The question here is what biaxial strain in the (001) plane brings the band gap of BiIO (P4/nmm) to 1.579 eV, to within 0.010 eV. Calculations with WC in FLEUR answer it. The crystal structures were relaxed with PBE+D3(BJ) beforehand. The settings we could run are -0.8, 0, +0.8 and +1.6 %. Nothing in between was computed.

First run at 0 %: 1.510 eV. The value is below the target, but one run says nothing about the slope. A second run at +0.8 % gives 1.444 eV. Drawing a straight line through the last two results puts the target near −0.84 %. I ran the nearest setting, −0.8 %, and got 1.573 eV. That is within the tolerance, so the search stops here.

Here are all the runs described above, in the order they were made.

| strain (%) | band gap (eV) |
|---|---|
| 0 | 1.510 |
| 0.8 | 1.444 |
| −0.8 | 1.573 |